Of 13 crystals of space group Imm2, which reaches an effective hole mass of 0.43 mₑ, within 0.05 mₑ? Calculations with r2SCAN in VASP answer this, one candidate at a time.

The minimum direct gap of each candidate, known from earlier calculations, is listed below.

| candidate | minimum direct gap (eV) |
|---|---|
| Ge2N2O | 3.49 |
| Cd5SeS4 | 1.33 |
| SiGe2SnO8 | 2.60 |
| Lu2Sc2Ga2InN7 | 1.51 |
| Cd4HgTe5 | 0.76 |
| AlIn2SbAs2 | 0.40 |
| Ga2Se2S | 1.87 |
| Si2GeSnO8 | 3.48 |
| Al4GaP4N | 1.02 |
| AlGa2SbAs2 | 0.84 |
| AlIn2As3 | 0.81 |
| SnPb2Te2Se | 0.44 |
| Ga2BP3 | 1.44 |

Within crystals of space group Imm2, earlier results show minimum direct gap and effective hole mass mostly rising together, a larger minimum direct gap with a larger effective hole mass. This guides the search. SiGe2SnO8 is calculated first and gives 1.34 mₑ. Too high. Next is a crystal with a smaller minimum direct gap: Cd4HgTe5, at 0.76 eV. It gives 0.19 mₑ. Drawing a straight line through the two most recent results points to a minimum direct gap of roughly 1.14 eV. Among the candidates left, Al4GaP4N lies closest, at 1.02 eV, and its calculation returned 0.45 mₑ. That is close enough to the target, and this crystal is the one looked for.